# Screening crystals that contain cadmium by their bulk modulus

Here we search 8 crystals that contain cadmium for one with a bulk modulus of 80.56 GPa, accepting a deviation of 1.00 GPa. The calculations, made one candidate at a time, use PET-OMat-S in UPET 0.3.1. The following table gives the volume per atom for every candidate. These values were obtained in earlier calculations.

| candidate | volume per atom (Å³) |
|---|---|
| KNbCdWO6 (F-43m) | 13.161 |
| CdSnAs2 (P-4m2) | 29.569 |
| Cr3AlCd2S8 (R-3m) | 19.672 |
| Cd2HgSe2S (Imm2) | 28.892 |
| CdS (wurtzite) | 26.173 |
| Be2Cd3S5 (R3m) | 21.178 |
| Cd2Sn2As3P (C2) | 28.706 |
| CdPbSe2 (P4/mmm) | 27.039 |

To choose among the candidates, we can draw on earlier results for crystals that contain cadmium. In these, crystals with a larger volume per atom mostly have a lower bulk modulus.

Our starting candidate is KNbCdWO6, whose bulk modulus is found to be 170.56 GPa. This is too high, so we next choose a crystal with a larger volume per atom: CdS, whose volume per atom is 26.173 Å³. It gives 53.03 GPa. Assuming a straight line through the two most recent points, the target should correspond to a volume per atom of about 23.125 Å³. We therefore calculate Be2Cd3S5, whose volume per atom of 21.178 Å³ is closest, and obtain 60.48 GPa. We are below the target, so we look for a smaller volume per atom. The choice falls on Cr3AlCd2S8, with 19.672 Å³, which gives 80.04 GPa. We have found a suitable crystal: Cr3AlCd2S8, with 80.04 GPa. This took four runs altogether.